**Matching a wanted shear modulus within crystals that contain indium**

Which of 10 crystals that contain indium has a shear modulus of 30 GPa, within 3 GPa? I worked through them one at a time with SevenNet-l3i5 calculations in SevenNet 0.13.0.

I collected the mean nearest-neighbour distance of the candidates from earlier calculations in this table:

| candidate | mean nearest-neighbour distance (Å) |
|---|---|
| GaIn5As5P (Cm) | 2.5850 |
| Sc2AlInN4 (Cmmm) | 2.1766 |
| Al3GaInAs5 (Cm) | 2.5025 |
| Lu2GaInO6 (R3) | 2.0863 |
| AlGaIn4As4P2 (P1) | 2.4884 |
| ZnAlInO4 (Imma) | 1.9928 |
| AlInCu2O4 (P312) | 1.9150 |
| Y2ScInN4 (I4/mmm) | 2.3464 |
| In2Cu2SeS3 (C2) | 2.3825 |
| YGaIn2N4 (I-4) | 2.0799 |

I chose the next candidate using a trend from earlier results: for crystals that contain indium, a larger mean nearest-neighbour distance mostly means a lower shear modulus.

First I calculated ZnAlInO4 and got 72 GPa.

With the value too high, the next candidate is Y2ScInN4, with a larger mean nearest-neighbour distance (2.3464 Å). It yields 92 GPa.

That result for Y2ScInN4 goes against the trend, so the mean nearest-neighbour distance alone doesn't decide it. I continued from this point. Since the value is too high, the next choice is GaIn5As5P, whose mean nearest-neighbour distance is larger at 2.5850 Å. The result is 25 GPa.

A straight line through the last two results puts the target at a mean nearest-neighbour distance of about 2.5672 Å. Of the candidates left, Al3GaInAs5 comes nearest with 2.5025 Å, and it gives 29 GPa.

This is the one, and the search ends here.